To find the pressure at which the lattice parameter a of SmO (rock salt) is 4.9250 Å, within 0.0060 Å, I ran a series of calculations with SevenNet-l3i5 in SevenNet. Runs are possible only at 0, 3, 6 and 12 GPa, so that is the set of settings to choose from.

The first setting was 0 GPa, with a result of 4.9650 Å. The value so far was too high, and since pressure usually shortens the lattice parameters, the next setting had to lie on the side that corrects this. I chose 6 GPa, which gave 4.8972 Å.

A linear estimate from the last two runs gives roughly 3.5 GPa, and since 3 GPa is the nearest available setting, I ran that and obtained 4.9291 Å. Since this lies within the tolerance, the search was complete after three runs.

Here are all the runs I just described, in the order I made them:

| pressure (GPa) | a (Å) |
|---|---|
| 0 | 4.9650 |
| 6 | 4.8972 |
| 3 | 4.9291 |